The question is which pressure gives Ta5NbN6 (R3) a change in volume per atom of -1.168 %, within 0.200 %. It was answered by calculations with PBE in SIESTA 5.4.2. Calculations are available only at the following settings: 3, 6, 9 and 12 GPa.

The search begins at 12 GPa, which gives -4.568 %.

The first run sat at one end of the available settings and its value came out too low. That leaves only the settings on one side, so the next run uses 6 GPa, which gives -2.399 %.

A straight line through the last two runs reaches the target at about 2.6 GPa. The nearest available setting is 3 GPa, which gives -1.230 %.

The search is finished: the result lies within the tolerance, reached in three runs.